We want to find the strain along [11-20] under uniaxial stress at which MgSnO3 (R32) has a transverse strain of -0.66 %, allowing 0.07 % either way. Each run is a calculation with PET-OMat-S in UPET. Runs are available at -2.4, -1.2, +1.2 and +2.4 % and at no other settings.

We start at +1.2 % and get -0.33 %.
Our current value is too high. Because a crystal that is stretched in one direction usually shrinks across it, the next run uses +2.4 %, and the result is -0.65 %.
That result is close enough to -0.66 %, and we can stop.